Which biaxial strain in the (0001) plane brings YSc (WC type) to the wanted Fermi velocity

You wanted to know at which biaxial strain in the (0001) plane YSc (WC type) has a Fermi velocity of 2.187 ×10⁵ m/s, to within 0.020 ×10⁵ m/s. I ran PBE in FLEUR MaX-R8.1 at several settings to find out. Relaxation of the structures was done earlier, with PBEsol. The setup allows runs at -2.4, -1.2, 0 and +2.4 %, but not at any other setting.

The run at 0 % came first, with 2.362 ×10⁵ m/s.

The value was above the target, so I added a run at −2.4 % to see the direction. That gave 2.173 ×10⁵ m/s. That was close enough, so the search ended after two runs.